The task is to locate the strain along [100] under uniaxial stress at which TaNbN2 (C2) reaches a mean nearest-neighbour distance of 2.1577 Å, with a tolerance of 0.0030 Å. Calculations were done with PBE in GPAW. Only the following settings can be checked: -3.6, -2.4, -1.2 and 0 %.

The first run, at 0 %, gives 2.2176 Å. Current result: too high. It is known that stretching a crystal usually moves its atoms apart. That points to -2.4 %, which gives 2.1799 Å. Drawing a straight line through the last two results puts the target near -3.8 %. At -3.6 %, the nearest setting available, the result is 2.1595 Å. The result meets the target (2.1577 Å) within tolerance. Search complete.

All runs described above are listed below in the order they were made.

```
strain (%)  mean nearest-neighbour distance (Å)
0                                        2.2176
-2.4                                     2.1799
-3.6                                     2.1595
```